Runs with PBEsol in Quantum ESPRESSO 7.5 are used to find the pressure at which the volume per atom of Cs4ZnCl6 (Im-3m) equals 36.412 Å³ within 0.400 Å³. Calculations are available only at the following settings: 0, 1.5, 3 and 4.5 GPa.

A first calculation at 0 GPa yields 40.054 Å³. The value so far is too high. Since pressure lowers the volume per atom, the next run moves to 1.5 GPa, which gives 36.279 Å³. The result is close enough to the target of 36.412 Å³, and the search stops here. Interpolating between the runs puts the exact value of 36.412 Å³ at about 1.45 GPa.